Mean nearest-neighbour distance screening of crystals of four elements

Among 11 crystals of four elements, we look for one whose mean nearest-neighbour distance equals 2.68 Å within 0.02 Å. VASP calculates the mean nearest-neighbour distance at the rev-vdW-DF2 level for one candidate at a time.

The following table gives the mean atomic mass of every candidate.

| candidate | mean atomic mass (u) |
|---|---|
| TiMnBr2O2 (Pmm2) | 49.10 |
| LiCoPO4 (Pnma) | 22.98 |
| Ga2Tl2TeSe3 (P3m1) | 114.09 |
| Ge2BiSb3Te8 (Cm) | 124.31 |
| Co2P2Se3S3 (R3) | 51.29 |
| In3GeSbSe7 (P3m1) | 90.97 |
| Ge3Te2Se2S2 (C2/m) | 77.24 |
| SiSbTe2S (P1) | 87.42 |
| Ge2SbAsS5 (P3m1) | 55.80 |
| AgPNCl (R3m) | 47.08 |
| Ni2Pd2SiGe (P4mm) | 71.82 |

Among crystals of four elements, those with a higher mean atomic mass mostly have a larger mean nearest-neighbour distance, according to earlier results. We use this to choose the next candidate. Starting with Co2P2Se3S3, we obtain 2.24 Å. The result falls short of the target. We move to a higher mean atomic mass and take In3GeSbSe7 (90.97 u), which yields 2.76 Å. A linear estimate places the target at about 84.87 u in mean atomic mass, so we run SiSbTe2S, whose mean atomic mass of 87.42 u is nearest. The result is 2.45 Å. After three runs, the search stops with no hit. The rule that guides it points to a mean atomic mass from 87.42 u to 90.97 u, and the remaining candidates all lie outside that window. In3GeSbSe7 comes closest, with 2.76 Å.